To find a crystal with a longitudinal speed of sound of 4.495 km/s within 0.090 km/s among 16 crystals that contain tungsten, candidates are calculated one after another with PBE in VASP.

Known values of mean atomic mass for the candidates are as follows.

| candidate | structure | mean atomic mass (u) |
|---|---|---|
| CoNiW2 | Pmmm | 121 |
| TiW2 | Fmmm | 139 |
| WC | wurtzite | 98 |
| NbW2Mo | Pm | 139 |
| WMo2O9 | Cmmm | 43 |
| CoRu2W | P4/mmm | 111 |
| Tl2WCl6 | Fm-3m | 89 |
| ZrWSi | P3m1 | 101 |
| TiTaW2 | Cmm2 | 149 |
| Ta2WCN2 | Amm2 | 98 |
| WN | NiAs type | 99 |
| NbW3 | Fm-3m | 161 |
| WSi2 | P6_222 | 80 |
| WS3 | P6/mmm | 70 |
| TiAl6W | P4/mmm | 49 |
| ZrWC | P3m1 | 96 |

Earlier results for crystals that contain tungsten show that those with a higher mean atomic mass mostly have a lower longitudinal speed of sound, and this guides the choice of candidates.

ZrWSi comes first and gives 4.615 km/s. The value is too high, which points to a higher mean atomic mass. The next candidate, CoRu2W at 111 u, gives 6.123 km/s. Against the rule of thumb, the value for CoRu2W is further from the target than before. The mean atomic mass is therefore not all that counts, and further candidates follow. With the result above the target, the search moves to a higher mean atomic mass and takes TiTaW2 (149 u), which gives 4.542 km/s. This is the crystal that matches 4.495 km/s, found after three runs.